## Setting the effective electron mass of C4S3Cl4 (P-1) by varying the pressure

Which pressure gives C4S3Cl4 (P-1) an effective electron mass of 1.673 mₑ, within 0.050 mₑ? We address this with r2SCAN+D3(BJ) calculations in the unnamed plane-wave code. Calculations are available only at 0, 1.5, 3 and 4.5 GPa.

We start at 0 GPa. This gives 2.180 mₑ.

A value that is too high results from the first, extreme setting. Only the settings on one side stay in play. 1.5 GPa follows and gives 1.699 mₑ.

It matches 1.673 mₑ within the tolerance. The search ends after two runs.